**Search among crystals of space group P3m1 that contain nitrogen for a specified band gap**

Which of 10 crystals of space group P3m1 that contain nitrogen has a band gap of 1.514 eV, within 0.060 eV? To answer this, candidates are calculated one after another using LDA in Elk 10.4.9. The geometries used here are not relaxed with the same method as the properties. They come from an earlier relaxation with PBE. For each candidate, the mean atomic mass is available in advance, as follows.

| candidate | mean atomic mass (u) |
|---|---|
| YInN2 | 57.9 |
| YAlInN3 | 45.5 |
| RuWN2 | 78.2 |
| RuMoN2 | 56.3 |
| NbMo7N8 | 54.8 |
| CrRuN2 | 45.3 |
| ScInN2 | 46.9 |
| ZrTaCN | 74.5 |
| ScAlInN3 | 38.1 |
| InAlN2 | 42.5 |

The choice is guided by earlier results for crystals of space group P3m1 that contain nitrogen, in which a higher mean atomic mass usually accompanies a smaller band gap. The search starts with CrRuN2, which gives 0.000 eV. The value falls short of the target, so the next candidate should have a lower mean atomic mass. ScAlInN3, at 38.1 u, gives 1.569 eV. This crystal is therefore the one being looked for.